Among 12 crystals of two elements, we want one whose density is 9.2 g/cm³, within 0.4 g/cm³. The density comes from PBE calculations in GPAW 26.7.0, one crystal at a time. The mean atomic mass of each candidate is already known. It is listed below.

| candidate | mean atomic mass (u) |
|---|---|
| MnCo3 (P2/m) | 57.9 |
| Co2Si (antifluorite) | 48.7 |
| InTl (P4/mmm) | 159.6 |
| TaNb (R-3m) | 136.9 |
| ZnSe2 (Pa-3) | 74.4 |
| AuPd3 (Cu3Au type) | 129.1 |
| Zn3P2 (Pn-3m) | 51.6 |
| FeSi (rock salt) | 42.0 |
| MnMo (CsCl type) | 75.4 |
| Ga4Mo (Immm) | 75.0 |
| InP (R-3m) | 72.9 |
| TaIr3 (Cu3Au type) | 189.4 |

Which candidate comes next? For crystals of two elements, earlier results help. A higher mean atomic mass there mostly means a higher density. First we calculate TaIr3. Its density is 20.9 g/cm³. The result is too high. Next comes a crystal with a lower mean atomic mass. We take InP (72.9 u) and get 4.6 g/cm³. The value is below the target. So the next crystal should have a higher mean atomic mass. AuPd3 has 129.1 u, and it gives 13.4 g/cm³. The result is too high, so we go to a lower mean atomic mass. The next candidate is MnMo (mean atomic mass 75.4 u). We get 9.4 g/cm³. This is the crystal we were looking for.